The aim is the pressure at which Ba2HfTiO6 (P4/mmm) has a lattice parameter c of 3.9991 Å, to within 0.0040 Å. Calculations use PET-OMAD-S in UPET 0.3.1. The choice is limited to 0, 3, 6 and 12 GPa, since calculations are possible at these settings and at no others.

Starting at 0 GPa, the result is 4.0847 Å. It is known that pressure usually shortens the lattice parameters. Because the current value is too high, the next run used 6 GPa and obtained 4.0391 Å. The last two runs, joined by a straight line, point to about 11.3 GPa. At 12 GPa, the nearest available setting, the result is 4.0002 Å. Since the result is within the tolerance, the search ends.